The candidates are 17 crystals that contain zinc. The goal is a minimum direct gap of 4.9 eV, within 0.3 eV. We calculate the minimum direct gap of one candidate after another, with mBJ in VASP. The crystal structures were relaxed beforehand with a different method, r2SCAN.

The mean atomic mass of each candidate is already known:

| candidate | structure | mean atomic mass (u) |
|---|---|---|
| Zn5Se2S3 | Cm | 58 |
| CsLiZnF4 | P4/mmm | 40 |
| Zn4AlGaO7 | P6_3/mmc | 36 |
| Zn2AlGa3O8 | R-3m | 35 |
| MgZnO2 | Pmmn | 30 |
| Zn3Se2S | Cmc2_1 | 64 |
| Mg2ZnCd2Te5 | R3m | 98 |
| ScZnInO4 | R3m | 41 |
| ZnGeAs2 | I-42d | 72 |
| ZnHgTeS | P3m1 | 106 |
| Zn2PHSe5 | P-1 | 62 |
| MgZn3O4 | Cm | 36 |
| RbZnF3 | cubic perovskite | 42 |
| Zn4Te2SeS | P3m1 | 78 |
| Ca3ZnS4 | Pm-3m | 39 |
| Na2Zn2O3 | P2_1/c | 32 |
| CaZnC2O6 | R-3 | 23 |

The rule for crystals that contain zinc is simple. A higher mean atomic mass mostly comes with a smaller minimum direct gap. So mean atomic mass guides the search. The first candidate is CaZnC2O6. Its minimum direct gap comes out as 7.1 eV. The result is above the target. We pick a crystal with a higher mean atomic mass. This is ScZnInO4, at 41 u. It gives 3.3 eV. The last two results give a straight line. The target lies at a mean atomic mass of about 33 u. Of the candidates left, Na2Zn2O3 is closest (32 u). It gives 3.2 eV. Na2Zn2O3 went the wrong way, against the rule of thumb. The mean atomic mass alone does not decide the result. We continue. Since the value is too low, the next candidate has a lower mean atomic mass: MgZnO2, with 30 u. Result: 4.8 eV. So this is the crystal we wanted. It meets 4.9 eV.